Search among 9 titanium vacancies for one with a defect formation energy of 2.26 eV, with a tolerance of 0.10 eV. The defect formation energy of each candidate is calculated in turn, with PET-OMat-S in UPET. Outward shifts of the neighbours for each candidate, from earlier calculations:

```
candidate  crystal structure                                       defect  mean outward shift of neighbours (Å)
Ti                    P6/mmm  Ti vacancy (14-fold site), cell of 35 atoms                                  0.03
Ti3Se4                P6_3/m                 Ti vacancy, cell of 27 atoms                                 -0.02
Ti3CN2                  C2/m   Ti vacancy (site 3 of 4), cell of 35 atoms                                  0.05
TiZn2O4               P4_322                 Ti vacancy, cell of 27 atoms                                  0.27
Ti5Ni4P4                I4/m  Ti vacancy (11-fold site), cell of 25 atoms                                 -0.01
ZrTi4N5                 C2/m   Ti vacancy (site 2 of 2), cell of 29 atoms                                  0.09
TiCrS4                  Cmmm                 Ti vacancy, cell of 23 atoms                                  0.05
HfTi4N5                 C2/m   Ti vacancy (site 2 of 2), cell of 29 atoms                                  0.09
TiCoNiSi6               P3m1                 Ti vacancy, cell of 35 atoms                                 -0.07
```

Within titanium vacancies, earlier results mostly pair a larger outward shift of the neighbours with a higher defect formation energy. The selection follows this.

First candidate: the Ti vacancy in Ti3CN2, with a defect formation energy of 4.88 eV. Too high. Next is the Ti vacancy in Ti3Se4, which has a smaller outward shift of the neighbours (-0.02 Å), giving 2.32 eV. That matches the target within tolerance, and the search ends with this crystal.